Calculations with revPBE in GPAW are used to find the pressure at which the density of Sc (hcp) equals 3.153 g/cm³ to within 0.010 g/cm³. Within this work, runs are possible at 0, 1.5, 3 and 4.5 GPa and at no other settings.

With 1.5 GPa as the first setting, the result is 3.036 g/cm³. It is known that pressure raises the density. With the present value too low, the next run therefore uses 3 GPa, which yields 3.114 g/cm³.

Although the last step moved toward the target, it fell short, and 4.5 GPa is tried next, giving 3.188 g/cm³. The search ends without a match. Between 3 GPa and 4.5 GPa, which are neighbours among the available settings, the result passes the target of 3.153 g/cm³, yet both values stay outside the tolerance. Of the two, 4.5 GPa comes closest, at 3.188 g/cm³, and linear interpolation places the target near 3.8 GPa.